**A worked example: biaxial strain in the (0001) plane and the volume per atom of TaNbWC3 (P3m1)**

For TaNbWC3 (P3m1), we look for the biaxial strain in the (0001) plane that gives a volume per atom of 10.862 Å³ (within 0.009 Å³). Calculations with r2SCAN in VASP will tell us. We can only run the calculation at a fixed set of settings. These are -1.5, -1, -0.5 and 0 %.

We begin with a run at 0 %. It returns 10.923 Å³. Physics tells us that stretching a crystal usually gives it more volume. The value is too high, so we step to −0.5 %. The result is 10.860 Å³. That meets the tolerance. No further runs are needed.